Calculations with PBE+D3(BJ) in SIESTA are run on 9 crystals that contain aluminium in turn. The aim is a formation energy of -0.27 eV/atom. The tolerance is 0.03 eV/atom. Earlier calculations provide the starting data. The table lists the volume per atom for each candidate.

| candidate | volume per atom (Å³) |
|---|---|
| Al2SeS (R3m) | 23.1 |
| Al4As3P (Pm) | 22.5 |
| AlGaO3 (R32) | 9.3 |
| Al2GaSe2S (Cm) | 23.8 |
| Al2In3Sb2As3 (R3m) | 29.1 |
| Zn6AlGa2BN8 (P1) | 13.2 |
| Al2In3As3P2 (R3m) | 25.4 |
| AlGaIn2Sb3As (Amm2) | 30.6 |
| AlGa4As5 (R3m) | 23.4 |

In earlier results for crystals that contain aluminium, the volume per atom and the formation energy mostly rise together. Candidates with a larger volume per atom are therefore expected to have a higher formation energy. This guides the choice. Candidate one is AlGaIn2Sb3As. It yields -0.11 eV/atom. The result lies above the target. The search moves to a smaller volume per atom. The next candidate is Al2In3Sb2As3, with 29.1 Å³. It yields -0.15 eV/atom. From the two latest results, a linear estimate puts the target at a volume per atom of 24.6 Å³. The next candidate is Al2In3As3P2, whose volume per atom is 25.4 Å³. The calculation gives -0.28 eV/atom. The sought crystal has been found. No further candidates are checked.